Which biaxial strain in the (001) plane gives Ti2N (rutile) the wanted volume per atom

This entry records a search over biaxial strain in the (001) plane for Ti2N (rutile). The target is a volume per atom of 12.522 Å³, within 0.020 Å³, and each run is a PBE calculation in VASP. The available runs cover -1, -0.5, 0, +0.5 and +1 % and nothing in between.

My first calculation is at 0 %. It gives 12.417 Å³.

At this point the value was too low, and it is known that stretching a crystal usually gives it more volume. Following that, I tried +0.5 %, which gave 12.512 Å³.

That is close enough, so no further runs were needed.